Finding the strain along [11-20] under uniaxial stress that gives SiGe (P-6m2) the wanted mean nearest-neighbour distance

We seek the strain along [11-20] under uniaxial stress at which SiGe (P-6m2) attains a mean nearest-neighbour distance of 2.4190 Å to within 0.0002 Å, determining it through PET-OMat-S calculations in UPET 0.3.1. It should be kept in mind that the available settings are limited to -1.6, -0.8, 0, +0.8 and +1.6 %.

At 0 %, the initial calculation yields 2.4179 Å. The result so far was too low, and since stretching a crystal usually moves its atoms apart, the next run used +0.8 %, which gave 2.4184 Å.

The last two results, joined by a straight line, point to a setting of about +1.76 %. The nearest one, +1.6 %, gives 2.4189 Å. Since this meets the target of 2.4190 Å within the tolerance, the search ended here, having required three runs in all.

The following table gathers all of the runs just described, kept in their original sequence.

| strain (%) | mean nearest-neighbour distance (Å) |
|---|---|
| 0 | 2.4179 |
| 0.8 | 2.4184 |
| 1.6 | 2.4189 |